The problem is to find which of 10 crystals of space group P3m1 has a band gap of 1.386 eV, within 0.100 eV. The band gap is calculated with mBJ in VASP, for one candidate at a time. It should be mentioned that the crystal structures had been relaxed with PBEsol before these values were calculated.

Each candidate's mean atomic mass is known already, and the table below lists it.

```
candidate    mean atomic mass (u)
Mg3ZnSe2S2                  45.04
LiAlS2                      24.51
Zn3TeSeS                    72.46
ScInO3                      41.55
Ga3SbAsP                    72.80
B3SbAsP                     43.35
Y2ScAlIn4N8                 51.32
ScGaN2                      35.67
GaIn5N6                     60.66
Al3SbAsP                    51.43
```

The choice is guided by a tendency seen in earlier results for crystals of space group P3m1: a higher mean atomic mass mostly goes with a smaller band gap.

We begin with Ga3SbAsP, for which the calculation gives 0.461 eV.

This is too low, so a crystal with a lower mean atomic mass is taken next: Mg3ZnSe2S2, with a mean atomic mass of 45.04 u. It gives 3.554 eV.

Joining the last two results by a straight line, we expect the target at a mean atomic mass of roughly 64.50 u. Among the candidates left, GaIn5N6 (60.66 u) is nearest, and its result is 0.960 eV.

The last two results suggest, on a straight line, a mean atomic mass of about 58.09 u. We therefore calculate Al3SbAsP, whose mean atomic mass of 51.43 u is the closest remaining, and obtain 1.131 eV.

Too low a value calls for a lower mean atomic mass. The next candidate is Y2ScAlIn4N8, at 51.32 u, and it yields 1.897 eV.

Let us summarize the search. Following its rule and the results gathered, one expects the desired crystal to have a mean atomic mass no lower than 51.32 u and no higher than 51.43 u. Inspection of the remaining candidates shows that none has a mean atomic mass in this interval, so the search yields no crystal. For comparison, Al3SbAsP gave the closest value, 1.131 eV, over the five runs carried out.